## Picking one of the crystals of space group Cmc2_1 by its volume per atom

Here we ask which of 12 crystals of space group Cmc2_1 comes within 1.00 Å³ of a volume per atom of 12.75 Å³. Calculations with MACE-MPA-0 in MACE 0.3.16 are run for one candidate after another.

The following table gives the known mean atomic mass for every candidate.

| candidate | mean atomic mass (u) |
|---|---|
| Al2GaN3 | 27.6 |
| Cs2Se3 | 100.5 |
| Mg2PN3 | 20.3 |
| Mg3Zr2O7 | 30.6 |
| Ge2As2O | 62.2 |
| SiSb2O5 | 44.0 |
| K3SbS4 | 45.9 |
| In3As2N | 84.7 |
| BaCa2Sb2 | 92.2 |
| Al2GaP3 | 36.1 |
| LaTaTe4 | 138.4 |
| TaZn2N3 | 59.0 |

We can use what earlier results tell us about crystals of space group Cmc2_1. In these, the ones with a higher mean atomic mass mostly also have a larger volume per atom, and this steers the search.

1. Our first calculation is for Al2GaN3, with a result of 11.02 Å³.
2. We are too low, which points to a crystal with a higher mean atomic mass. With 30.6 u, Mg3Zr2O7 fits, and it gives 11.91 Å³.

That makes this crystal the one we wanted, and the search is done.